So, for ZrTa2WC4 (Cmmm), we're looking for the biaxial strain in the (010) plane where the density comes out at 12.30 g/cm³, within 0.03 g/cm³. Each run is a PET-OMat-S calculation in UPET. Our options for the calculation are 0, +1, +2 and +3 %. Any answer has to be one of these.

At +3 %, the first calculation comes out at 11.90 g/cm³. With the value too low, and given that stretching a crystal usually lowers its density, the next setting to try is +1 %. It gives 12.29 g/cm³. So we are within the tolerance of the target and can stop here.